Which of these 13 carbon interstitials has a defect formation energy of 2.3 eV, to within 0.2 eV? We work through them one at a time with PET-OMat-S in UPET 0.3.1.

For each candidate, the maximum shift of a host atom is known from earlier calculations and is given in the following table.

| candidate | crystal structure | defect | max. shift of a host atom (Å) |
|---|---|---|---|
| PdSbSe | P2_13 | C interstitial, cell of 25 atoms | 0.90 |
| Al3Ag | P4/mmm | C interstitial, −1% biaxial strain in the (001) plane, cell of 33 atoms | 0.29 |
| Ti4TeS3 | P-6m2 | C interstitial, cell of 33 atoms | 0.78 |
| Ti3Al8Mo | Amm2 | C interstitial, cell of 37 atoms | 0.14 |
| MgAl3B8 | Pmmm | C interstitial, cell of 49 atoms | 0.75 |
| BaSi2 | CdI2 type | C interstitial, cell of 28 atoms | 0.39 |
| IrO2 | rutile | C interstitial, cell of 25 atoms | 0.90 |
| Zr2InC | P6_3/mmc | C interstitial, cell of 33 atoms | 0.17 |
| W2MoN3 | P-6m2 | C interstitial, cell of 25 atoms | 0.55 |
| MoSiC2 | P6_3mc | C interstitial, cell of 33 atoms | 0.18 |
| AlNi3 | Cu3Au type | C interstitial, cell of 33 atoms | 0.07 |
| HfTa4C5 | Immm | C interstitial, cell of 31 atoms | 0.32 |
| SiC5 | P3m1 | C interstitial, +0.75% biaxial strain in the (0001) plane, cell of 55 atoms | 0.50 |

Earlier results tell us that for carbon interstitials, the defect formation energy is mostly higher when the maximum shift of a host atom is larger. That guides the choice here.

For the C interstitial in PdSbSe, the first candidate, the defect formation energy is 3.8 eV. That is too high, so next we take a crystal with a smaller maximum shift of a host atom: the C interstitial in SiC5, whose maximum shift of a host atom is 0.50 Å. It gives 4.5 eV. With the C interstitial in SiC5 we went further from the target instead of closer. The maximum shift of a host atom clearly does not decide everything, but we continue. To bring the value down we choose a smaller maximum shift of a host atom: the C interstitial in AlNi3 has 0.07 Å and gives −0.3 eV. A linear estimate from the last two results points to a maximum shift of a host atom of about 0.30 Å. The closest remaining candidate is the C interstitial in Al3Ag, at 0.29 Å. It gives 1.3 eV. Drawing a straight line through the last two points, we expect the target near a maximum shift of a host atom of 0.43 Å. So we take the C interstitial in BaSi2 (0.39 Å) and get 2.3 eV. This is close enough to the target of 2.3 eV, and the search ends with this crystal after five runs.